# Locating a prescribed band gap within a set of crystals that contain gallium

Which of 14 crystals that contain gallium has a band gap of 0.388 eV, within 0.050 eV? Calculations with PBE+D3(BJ) in SIESTA 5.4.2 are run for one candidate at a time.

Earlier calculations give the formation energy of each candidate. The values are listed below.

```
candidate               formation energy (eV/atom)
ZnGa2Se4 (Aem2)                              -0.61
AlGa3Sb4 (Cc)                                -0.11
GaSBr (Pmmn)                                 -0.85
GaIn3Se4 (P3m1)                              -0.51
Al2Ga2As3N (Cm)                              -0.35
Al2Ga2In4Sb3As5 (Amm2)                       -0.18
Ga3InTe4 (P3m1)                              -0.30
Ga2In4Se5S (Cm)                              -0.55
Ga2SbP (P-4m2)                               -0.19
Ga2SeS (C2/m)                                -0.67
Ga4BAs5 (R3m)                                -0.15
GaInAsP (I2_12_12_1)                         -0.26
GaInO3 (R-3)                                 -1.74
AlGa3In2Sb6 (P3m1)                           -0.07
```

Earlier results for crystals that contain gallium show that the formation energy and the band gap mostly move in opposite directions. This trend guides the choice of candidates.

1. First, GaSBr is examined. Its band gap is 1.453 eV.
2. The value exceeds the target, so the search moves to a higher formation energy. The next candidate, AlGa3In2Sb6, has -0.07 eV/atom. It yields 0.000 eV.
3. A linear estimate based on the two most recent results suggests a formation energy of about -0.28 eV/atom. The nearest remaining crystal is Ga3InTe4, whose formation energy is -0.30 eV/atom. It gives 0.244 eV.
4. A linear estimate from the last two results places the target near a formation energy of -0.44 eV/atom. The closest remaining candidate is GaIn3Se4, at -0.51 eV/atom. Its result is 0.355 eV.

This is the crystal that was looked for. No further candidate needs to be examined.